Among 12 crystals that contain lutetium, one is sought whose band gap equals 1.955 eV within 0.200 eV. The candidates are calculated one after the other with PBE in CP2K.

The values of volume per atom from earlier calculations are collected in the following table.

| candidate | structure | volume per atom (Å³) |
|---|---|---|
| LuTaSe4 | P-4m2 | 24.23 |
| LuScAl2O6 | P-3m1 | 11.09 |
| LuAl2 | cubic Laves | 19.29 |
| Lu2Y2N3F3 | Pm | 14.87 |
| Lu3ScOs8 | P3m1 | 17.24 |
| LuTaO4 | I-4m2 | 14.42 |
| Lu2Zr2O7 | Fd-3m | 13.03 |
| LuPtSn | P-62m | 21.50 |
| LuAlGaInO6 | Cm | 11.99 |
| Lu2AlAs3 | P-6m2 | 22.33 |
| LaLuAl2O6 | P4/mmm | 10.57 |
| LuYSi2O7 | C2 | 13.06 |

Among crystals that contain lutetium, the band gap has in earlier results mostly fallen as the volume per atom rises, and the search is guided accordingly.

The first candidate is LuTaO4, whose band gap comes out as 2.562 eV. The result lies above the target. The next choice is therefore Lu3ScOs8, whose volume per atom of 17.24 Å³ is larger. Its result is 0.000 eV. A straight line through the last two results puts the target at a volume per atom of about 15.09 Å³. Of the crystals left, Lu2Y2N3F3 comes nearest, with 14.87 Å³. It gives 1.882 eV. This lies within the tolerance, and the crystal is accordingly the one sought.